Search among 10 crystals that contain germanium for a Debye temperature of 367 K, within 20 K. Each candidate is calculated separately with r2SCAN, using the unnamed plane-wave code.

The table gives the mean nearest-neighbour distance of the candidates, taken from earlier calculations.

```
candidate,structure,mean nearest-neighbour distance (Å)
ZnGeN2,R3m,1.87
Sc2FeGe2Sn4,I4/mmm,2.66
Si2GeSn,P31m,2.43
MgGeO3,R-3,1.89
Fe6Ge2B,P-62m,2.26
Ti4NiPt3Ge4,P-43m,2.49
GeO2,Pa-3,1.92
PdGe,Pnma,2.49
Ru2SiGe,P2_1,2.41
BaSr2MgGe2O8,P-3m1,1.93
```

Within crystals that contain germanium, earlier results show that candidates with a larger mean nearest-neighbour distance mostly have a lower Debye temperature. The next candidate is chosen accordingly.

1. ZnGeN2 is calculated first and gives 552 K.
2. The last result is too high, so the next candidate has a larger mean nearest-neighbour distance: Fe6Ge2B, with 2.26 Å. It gives 482 K.
3. To lower the result, Ti4NiPt3Ge4 is taken next, with a larger mean nearest-neighbour distance of 2.49 Å. It gives 365 K.

The tolerance is met, and the search ends with this crystal.